Which of 11 crystals of space group R32 has a minimum direct gap of 2.47 eV, within 0.10 eV? The minimum direct gap is calculated with PBEsol in SIESTA, one candidate at a time. The volume per atom of every candidate is known from earlier calculations:

```
candidate,volume per atom (Å³)
CaZrGa2O6,10.819
SnO2,25.775
ScGaO3,10.756
ScBiO3,13.992
LaAl2BiO6,10.813
Ga3InB4O12,9.538
ScInO3,12.309
SrAl2SnO6,10.476
SrZrAl2O6,10.253
YGa3B4O12,9.683
ScAlO3,10.088
```

In earlier results for crystals of space group R32, those with a larger volume per atom mostly have a smaller minimum direct gap. The choice of candidate follows this trend.

The search starts with YGa3B4O12, which gives 4.85 eV. The value exceeds the target, which points to a larger volume per atom. ScBiO3, with 13.992 Å³, gives 2.24 eV. By a linear estimate from the last two results, the target lies near a volume per atom of 13.612 Å³. The closest candidate left is ScInO3 (12.309 Å³), which yields 2.93 eV. The search ends without a match. The results so far and the rule that guided the search indicate that the wanted crystal should have a volume per atom between 12.309 Å³ and 13.992 Å³, but no untried candidate falls in that range. The closest result was that of ScBiO3, at 2.24 eV.